Target for this search: a bulk modulus of 78 GPa, within 3 GPa, among 8 crystals of space group I-4m2. The candidates are calculated one by one with PET-MAD-S 1.6 in UPET 0.3.1. Earlier calculations provide the mean nearest-neighbour distance for every candidate, as given in the following table.

| candidate | mean nearest-neighbour distance (Å) |
|---|---|
| ZnCd2Se3 | 2.562 |
| AlIn2As3 | 2.555 |
| Ga5AsN4 | 2.005 |
| AlCuAu2 | 2.710 |
| ZnCd2Te3 | 2.749 |
| ScBSe3 | 2.328 |
| ZnCd2S3 | 2.446 |
| Mg5TeS4 | 2.496 |

For crystals of space group I-4m2, previous results indicate that the bulk modulus is mostly lower when the mean nearest-neighbour distance is larger. This is used to order the candidates.

Starting with AlIn2As3, the result was 61 GPa.

The result falls short of the target. The next candidate is therefore ZnCd2S3, whose mean nearest-neighbour distance is smaller at 2.446 Å. Its result was 64 GPa.

As the value is too low, the search moved to a smaller mean nearest-neighbour distance, choosing ScBSe3 (2.328 Å). The calculation gave 79 GPa.

This identifies the crystal in question, and no further candidates were examined.